At which share of Hf replaced by Zr does HfO2 (Pca2_1) have a band gap of 4.069 eV? We accept a deviation of 0.030 eV. The calculations use PBE in GPAW 26.7.0. Only the settings 0, 25, 50, 75 and 100 % can be used for the runs.

The search starts at 100 %, with a result of 3.839 eV. Our first run took an end setting. The value came out too low. So we can only move in one direction. We try 50 % and get 3.893 eV. The result moved toward the target but did not reach it. So we go on to 25 % and get 4.070 eV. We are close enough to 4.069 eV now, so we stop. In total we made three runs.